## Picking from crystals of space group Pmmm by band gap

Candidates are 9 crystals of space group Pmmm. Want band gap at 3.531 eV, within 0.090 eV. PBEsol in SIESTA 5.4.2, one at a time.

Below is the volume per atom for every candidate, taken from earlier calculations.

```
candidate,volume per atom (Å³)
HfSiSn2O8,11.444
FeNiPdPt,13.064
KNaTaNbO6,12.486
AlIn3N4,11.856
Mg3HgTe2Se2,24.104
Ti2NClF2,13.296
BaSrHfTiO6,13.131
TaW2Mo,16.031
Si3GeO8,8.336
```

For crystals of space group Pmmm, a larger volume per atom mostly goes with a smaller band gap. That is from earlier results. We use it to pick the next candidate.

1. First calculation, AlIn3N4: 0.393 eV.
2. This is below the target, so a crystal with a smaller volume per atom is next: Si3GeO8, with 8.336 Å³. It gives 3.483 eV.

The crystal we looked for is found. The search ends.